## Setting biaxial strain in the (11-20) plane to reach a chosen mean nearest-neighbour distance in CeMg2Cu9 (P6_3/mmc)

This brief records a search for the biaxial strain in the (11-20) plane that brings the mean nearest-neighbour distance of CeMg2Cu9 (P6_3/mmc) to 2.4433 Å, to within 0.0030 Å, using LDA as implemented in the unnamed plane-wave code. The runs were restricted to -3, -2, -1 and 0 %, and no other settings can be evaluated.

At −2 %, the initial calculation yields 2.4658 Å. At this stage the result is too high. It is known that stretching a crystal usually moves its atoms apart. The search therefore moves to −3 %, where the value is 2.4439 Å. With this result inside the tolerance, the search stops.